**Search among crystals that contain aluminium for a target isotopically pure lattice thermal conductivity at 300 K**

Which of 10 crystals that contain aluminium has an isotopically pure lattice thermal conductivity at 300 K of 36.6 W/(m K), within 2.0 W/(m K)? Candidates are calculated one after another with PET-MAD-S 1.6 in UPET. Earlier calculations give the following values of transverse speed of sound for the candidates.

```
candidate    structure  transverse speed of sound (km/s)
AlGa2InSb4        P3m1                               2.2
AlGa3P4          P-43m                               3.6
Al2GaSb2As          Cm                               2.7
Al2GaIn2As5        R3m                               2.6
Al2Ga2InN5        Imm2                               4.4
Al7Sb2As4P         R3m                               3.1
Al3Ga2As3P2        R3m                               3.3
AlInBi2            R3m                               1.8
AlIn2AsP2         P3m1                               2.7
Al2Ga2InAs5       Imm2                               2.8
```

In choosing among the candidates, use is made of the observation that, for crystals that contain aluminium, a higher transverse speed of sound mostly goes with a higher isotopically pure lattice thermal conductivity at 300 K.

1. The search starts with Al2Ga2InAs5, for which 19.8 W/(m K) is obtained.
2. The result is too low. Al3Ga2As3P2, whose transverse speed of sound is higher at 3.3 km/s, follows and gives 36.2 W/(m K).

This matches 36.6 W/(m K) within the tolerance, so the search is concluded with this crystal.